### Finding the biaxial strain in the (100) plane that gives FeC5O5 (C2/c) a target volume per atom

This brief looks for the biaxial strain in the (100) plane at which FeC5O5 (C2/c) has a volume per atom of 15.36 Å³, to within 0.05 Å³. The calculations use PET-MAD-S 1.6+D3(BJ) and are run with UPET. For reference, the available settings are -2.4, -1.2, 0, +1.2 and +2.4 %, and no others.

At −1.2 %, the first calculation yields 14.81 Å³. A value that is too low calls for a change of setting, and stretching a crystal usually gives it more volume. The next choice is 0 %, with a result of 15.04 Å³. A linear estimate from the last two runs puts the target near +1.7 %. The closest setting that can be used is +1.2 %, and it gives 15.34 Å³. The value is now close enough to 15.36 Å³, and the search ends after three runs.